Which of 12 films with (100) faces has a work function of 4.054 eV, within 0.070 eV? To answer this, we calculate the work function with PBE in VASP, one candidate at a time.

We begin with what is already known. Earlier calculations provide the mean nearest-neighbour distance for every candidate, and these values are collected here.

```
candidate	crystal structure	film	mean nearest-neighbour distance (Å)
Li5Al9Pb6(100)	–	10 Å, Pb at the surface	2.765
GaAu(100)	Pnma	12.4 Å	2.649
SrAl4(100)	I4/mmm	8.9 Å	2.812
Ti2PdPtSi2(100)	Pmn2_1	3.8 Å	2.505
Mg4ZnPd(100)	C2/m	15.1 Å	2.769
TiNi4W(100)	C2/m	11.7 Å	2.541
Cu2AuPdSn2(100)	I4mm	8.0 Å	2.655
Pt3W(100)	I4/mmm	7.8 Å	2.649
TaReSi4(100)	C2/m	15.8 Å	2.548
Nb3Mo4(100)	C2/m	10.1 Å	2.678
LiYAlSi2(100)	Imm2	6.0 Å	2.620
TiVO4(100)	Cmmm	13.0 Å	1.845
```

Since earlier results for films with (100) faces show that a larger mean nearest-neighbour distance mostly goes with a smaller work function, we can use the mean nearest-neighbour distance to guide the choice.

First we calculate GaAu(100) and obtain 4.417 eV. Too high. Mg4ZnPd(100), with a larger mean nearest-neighbour distance of 2.769 Å, comes next. It yields 3.249 eV. A straight line through the last two results puts the target at a mean nearest-neighbour distance of about 2.686 Å. Of the remaining candidates, Nb3Mo4(100) comes nearest, with 2.678 Å, and gives 4.068 eV. Since the result lies within the tolerance of the target, this is the crystal we were searching for.